Matching a set substitution energy within a group of germanium-doped crystals that contain phosphorus

This search covers 8 germanium-doped crystals that contain phosphorus. The goal is a substitution energy of 0.70 eV, within 0.05 eV. Candidates are calculated one at a time with PET-OMAD-S in UPET.

The table below lists the distance to the site's neighbours of each candidate from earlier calculations.

```
candidate,crystal structure,defect,mean distance to neighbours (Å)
TaNbAsP,Imm2,"Ge-doped, cell of 36 atoms",2.5997
Ga2BP3,Pm,"Ge-doped, cell of 24 atoms",2.3049
AlGa3P4,P-42m,"Ge-doped, +2.4% biaxial strain in the (001) plane, cell of 32 atoms",2.4097
BP,Imm2,"Ge-doped, −1.2% biaxial strain in the (110) plane, cell of 32 atoms",2.0316
Al5GaP3N3,Cm,"Ge-doped, cell of 36 atoms",1.9715
Ga2InP3,Cm,"Ge-doped, −3.6% biaxial strain in the (11-20) plane, cell of 24 atoms",2.4258
Ga2In5As5P2,R3m,"Ge-doped, cell of 42 atoms",2.5297
Ru4AsP,P4mm,"Ge-doped, cell of 24 atoms",2.5716
```

The choice is guided by earlier results for germanium-doped crystals that contain phosphorus. In those, the distance to the site's neighbours and the substitution energy mostly move in opposite directions. A larger distance to the site's neighbours therefore points to a lower substitution energy.

We begin with Ge-doped AlGa3P4, which gives 1.56 eV. The last result is too high. We therefore try Ge-doped TaNbAsP, whose distance to the site's neighbours of 2.5997 Å is larger. This gives 0.70 eV. This crystal meets the tolerance. The search ends after two runs.